Debye temperature across crystals that contain silicon and choice of a crystal with the wanted value

Here the question is which of 10 crystals that contain silicon reaches a Debye temperature of 238.7 K within 5.0 K, answered by calculating one candidate at a time with PET-OMAD-S in UPET.

Earlier calculations provide the volume per atom of each candidate, as given in the table below.

```
candidate      structure  volume per atom (Å³)
NbRuSi      half-Heusler                  16.7
NiIr3Si8           Pm-3m                  14.6
TiTa2VSi4           Pmm2                  14.6
Si4Ge6SnPb            Pm                  23.8
MgSiAs2             P3m1                  23.9
ScCu2Si2          I4/mmm                  14.3
Si3As4             P-43m                  21.1
Cd2SiSnAs4          Aem2                  25.9
HfTa3Si8            Amm2                  14.9
Pt6Si2Ge            Cmcm                  15.6
```

Earlier results for crystals that contain silicon show that those with a larger volume per atom mostly have a lower Debye temperature. This trend guided the choice of candidates. The search opens with HfTa3Si8, whose Debye temperature comes out at 386.8 K. The value lies above the target. The search therefore moves to Si4Ge6SnPb, whose volume per atom of 23.8 Å³ is larger, and obtains 294.8 K. Too high. A crystal with a larger volume per atom is chosen, Cd2SiSnAs4 (25.9 Å³), and gives 239.3 K. The search thus ends with this crystal, which meets the target within the tolerance.